**Finding the strain along [110] under uniaxial stress at which TiN (rock salt) reaches a given mean nearest-neighbour distance**

Using GPAW 26.7.0 and PBEsol, we sought the strain along [110] under uniaxial stress at which the mean nearest-neighbour distance of TiN (rock salt) comes to 2.092 Å, with a tolerance of 0.002 Å. Runs are available only at -3.6, -2.4, -1.2 and 0 %.

At -3.6 %, the starting value is 2.082 Å. Because stretching a crystal usually moves its atoms apart, a result that is too low points to -1.2 %. That run gives 2.097 Å. From a straight line through the last two runs, the estimate is -2.0 %. The run at -2.4 %, nearest to it, gives 2.089 Å. Neither -2.4 % nor -1.2 %, which are neighbours among the available settings, gives a result within tolerance, although 2.092 Å lies between the two. The nearest result is 2.089 Å, from -2.4 %. Interpolating linearly gives about -1.9 %.